The question here is at which number of layers the band gap of SnSe2 (CdI2 type) reaches 0.749 eV, within 0.010 eV, and calculations with PBE+D3(BJ) in CP2K are used to answer it. Runs are possible at no settings other than 1, 2, 3 and 5 layers, so the question can be answered only to within the spacing of this set.

The first run, at 5 layers, gives 0.472 eV. The search began at an end of the available settings, where the result proved too low. With every remaining option on the opposite side, the natural next step was 2 layers, and it produced 0.634 eV. The last step went the right way but not far enough, so the next run goes further, to 1 layer. It gives 0.747 eV. The result falls within the tolerance of the target, and the search is complete after three runs.